### Screening crystals that contain oxygen by longitudinal speed of sound: a guide for beginners

Our question is which of 11 crystals that contain oxygen has a longitudinal speed of sound of 3.767 km/s, allowing a tolerance of 0.200 km/s. We calculate the longitudinal speed of sound with MACE-MPA-0 in MACE, one candidate after another. Before we start, it helps to look at what earlier calculations tell us. The following table gives the volume per atom for each candidate.

| candidate | volume per atom (Å³) |
|---|---|
| LaYAl2O6 (P4/mmm) | 10.687 |
| K2TaAsO6 (Fm-3m) | 11.857 |
| Cu3PO4F3 (R3) | 15.431 |
| MgZnGeO4 (I2_12_12_1) | 12.628 |
| La4TeS3O4 (Cm) | 20.608 |
| LiPbIO (C2/m) | 26.979 |
| Cu2Ag2SO (Cmm2) | 19.371 |
| Gd3GaO6 (R3) | 13.925 |
| In5CuO8 (F-43m) | 13.860 |
| ScAl4Ga2InO12 (P1) | 11.017 |
| Ca2LaRuO6 (R-3) | 14.271 |

A helpful pattern comes from earlier results for crystals that contain oxygen: when the volume per atom is larger, the longitudinal speed of sound is mostly lower. We use this to decide where to look. We begin with In5CuO8, whose longitudinal speed of sound comes out as 5.054 km/s. Since the result is too high, the next candidate should have a larger volume per atom. Cu2Ag2SO, at 19.371 Å³, gives 3.432 km/s. This is too low, so we next try a crystal with a smaller volume per atom: Cu3PO4F3, whose volume per atom is 15.431 Å³. It gives 3.657 km/s. With this result we have found the crystal we were after, and no further calculations are needed. In total, the search for 3.767 km/s took three runs.